Finding the pressure that sets the minimum direct gap of SiGeO4 (C2/m)

We wish to know the pressure at which the minimum direct gap of SiGeO4 (C2/m) comes to 3.97 eV, give or take 0.03 eV. Calculations with r2SCAN+D3(BJ), carried out in VASP, will settle the question. The crystal structures had been relaxed beforehand with PBEsol. We are restricted to the settings 0, 1.5, 3 and 6 GPa, since runs are possible at these and at no others.

A first calculation at 3 GPa yields 3.88 eV. The result falls short of the target, and one run gives no sense of direction, so the next trial is at 1.5 GPa. It returns 3.80 eV. The straight line through the last pair of points crosses the target at about 4.7 GPa, so the next run is at 6 GPa, the nearest setting. It yields 4.03 eV. The search therefore ends without a setting that satisfies the tolerance. Settings 3 GPa and 6 GPa are neighbours and their results bracket 3.97 eV, yet both miss it by too much. The best we can offer is 6 GPa, with 4.03 eV, and a linear estimate puts the target at about 4.8 GPa.